I wanted the thickness of a film with (001) faces at which TiTa2C3 (Immm) has a work function of 4.034 eV, to within 0.004 eV. To find it, I ran PBE in VASP 6.6.1. Runs are possible at 4.7, 9.4, 14.1 and 18.8 Å and at no other settings.

I started at 9.4 Å, which gives 4.081 eV. Too high so far. With only one point the direction is unclear, so the second run is at 4.7 Å, giving 4.176 eV. I reversed direction and ran 14.1 Å, which gives 4.044 eV. I kept going the same way, to 18.8 Å, and got 4.035 eV. This lies within the tolerance, which ends the search after four runs.